Sought is the crystal among 14 crystals that contain sulfur with a minimum direct gap of 0.77 eV, within 0.08 eV. The minimum direct gap is calculated one candidate at a time with LDA in FLEUR. Relaxation of the crystal structures had been carried out with PBEsol in advance. Each candidate is listed below together with its known mean atomic mass.

| candidate | structure | mean atomic mass (u) |
|---|---|---|
| Zn2HgS3 | I-4m2 | 71.25 |
| Ga2Cu2TeS3 | C2 | 61.29 |
| Cd4Pb2SeS5 | P3m1 | 91.94 |
| K4SnS4 | P-43m | 44.82 |
| Hf2SN2 | P-3m1 | 83.41 |
| ZnCdSeS | R3m | 72.21 |
| Mg3SeS2 | I-4m2 | 36.00 |
| CdPbSeS | R3m | 107.66 |
| Mg2TeS | P3m1 | 52.07 |
| ZrSn3S8 | R-3m | 58.65 |
| Ga2TeS2 | I4_1md | 66.23 |
| ZnS | R3m | 48.72 |
| Pb3SeS2 | P-3m1 | 127.45 |
| Mg2SeS | P-4m2 | 39.91 |

For crystals that contain sulfur, earlier calculations indicate that the minimum direct gap is mostly smaller where the mean atomic mass is higher. Candidates are selected with this in mind.

1. A minimum direct gap of 1.98 eV is obtained for Ga2TeS2, the first candidate.
2. Since the value is too high, Cd4Pb2SeS5 is calculated next for its higher mean atomic mass of 91.94 u. The result is 1.00 eV.
3. A straight line through the last two results puts the target at a mean atomic mass of about 97.97 u. CdPbSeS comes nearest among those left (107.66 u) and gives 0.78 eV.

With three runs made in total, this crystal is identified as the one sought.